**Searching among crystals that contain antimony for a set value of volume per atom**

This search covers 10 crystals that contain antimony. The target is a volume per atom of 33.01 Å³, within 0.50 Å³. SevenNet-0+D3(BJ) calculations in SevenNet are run for one candidate at a time. The table below lists the mean atomic mass of each candidate, which is already known.

```
candidate            mean atomic mass (u)
CsSbF6 (R-3)                           46
In2SbAs (Pmm2)                        107
AlGa3Sb4 (Cm)                          90
Bi4Sb2Te9 (C2/m)                      149
TaCdSbO6 (F-43m)                       57
Sb2Te3 (Pnma)                         125
Sb2As2Te5Se (Pm)                      111
Bi4Sb4Te3Se3S6 (Pm)                   107
Sb4Te5Se (Cm)                         120
Bi2Sb2Te5Se (R3m)                     138
```

Among crystals that contain antimony, a higher mean atomic mass mostly goes with a larger volume per atom. The search uses this rule to choose the next candidate. Candidate one is Bi2Sb2Te5Se. Its calculated volume per atom is 31.53 Å³. The target is higher than this result. A candidate with a higher mean atomic mass is therefore chosen. Bi4Sb2Te9, at 149 u, gives 32.82 Å³. Bi4Sb2Te9 gives 32.82 Å³, which meets the target. Two runs were made in all.